### Selecting a crystal from crystals that contain germanium by its elastic constant C33

Among 8 crystals that contain germanium, I look for one whose elastic constant C33 is 30.08 GPa within 7.00 GPa. Each candidate gets its own PET-OMat-S calculation in UPET 0.3.1. I list below the known mean nearest-neighbour distance of the candidates, as obtained in earlier calculations.

```json
[
  {"candidate": "GeTe (R3m)", "mean nearest-neighbour distance (Å)": 2.8404},
  {"candidate": "Si3GeC4 (P3m1)", "mean nearest-neighbour distance (Å)": 1.9038},
  {"candidate": "VGeSnC (P-4m2)", "mean nearest-neighbour distance (Å)": 2.2287},
  {"candidate": "NiRuGe2 (P4/mmm)", "mean nearest-neighbour distance (Å)": 2.5864},
  {"candidate": "MgGa2AgGe2 (P3m1)", "mean nearest-neighbour distance (Å)": 2.7333},
  {"candidate": "Ge2SnTe2Se (P-3m1)", "mean nearest-neighbour distance (Å)": 2.9721},
  {"candidate": "TiAgGe (P-62m)", "mean nearest-neighbour distance (Å)": 2.6372},
  {"candidate": "Si2Ge3Pb (P3m1)", "mean nearest-neighbour distance (Å)": 2.4758}
]
```

For crystals that contain germanium, earlier results link a larger mean nearest-neighbour distance to a lower value of elastic constant C33 in most cases. I pick candidates with this in mind. My first run is for TiAgGe, and the result is 129.01 GPa. Too high, so I move to a larger mean nearest-neighbour distance and pick GeTe (2.8404 Å). The result is 29.77 GPa. The result lies within the tolerance, so this crystal is the one sought.